Among 9 crystals of space group P-3m1, we look for one whose mean nearest-neighbour distance comes to 2.7326 Å, with a tolerance of 0.0300 Å. We compute the mean nearest-neighbour distance candidate by candidate, using PBEsol in GPAW. The following table gives the mean atomic mass for each candidate, which is known before the search.

```
candidate,mean atomic mass (u)
Hg3Sb2,169
TiCo,53
Cs5RbBr6,102
CaCu2Bi2,117
Zr3HfN4,64
Sn3Sb2,120
InCu2Au,110
InCuB2C2,37
MgPb2Se3,113
```

For crystals of space group P-3m1, earlier results link a higher mean atomic mass to a larger mean nearest-neighbour distance in most cases, and this guides the choice.

1. The first candidate is TiCo, and its mean nearest-neighbour distance is 2.5278 Å.
2. Since the last value is too low, the next candidate is Zr3HfN4, with a higher mean atomic mass of 64 u. We obtain 2.2652 Å.
3. For Zr3HfN4, the result departs from the target, which the rule of thumb does not predict. Other factors besides the mean atomic mass play a role, so we continue. With the result below the target, we turn to a higher mean atomic mass. The candidate InCu2Au has a mean atomic mass of 110 u and gives 2.6746 Å.
4. A linear estimate from the last two results points to a mean atomic mass of about 117 u. CaCu2Bi2 comes closest among those left, with 117 u, and gives 2.7510 Å.

The result for CaCu2Bi2, 2.7510 Å, meets the target, and we stop after four runs.